Calculations with PBE+D3(BJ) in SIESTA 5.4.2 were used to find the strain along [1-100] under uniaxial stress at which Zn2Cd2SeS3 (P3m1) has a band gap of 0.84 eV, within 0.01 eV. Calculations are available only at 0, +1.2, +2.4 and +3.6 %.

We started at 0 % and obtained 0.89 eV. The search began at an extreme setting. That run gave a value above the target. All remaining candidates therefore lie on one side. The next run, at +2.4 %, gives 0.84 eV. This meets the tolerance. In total, the search required two runs.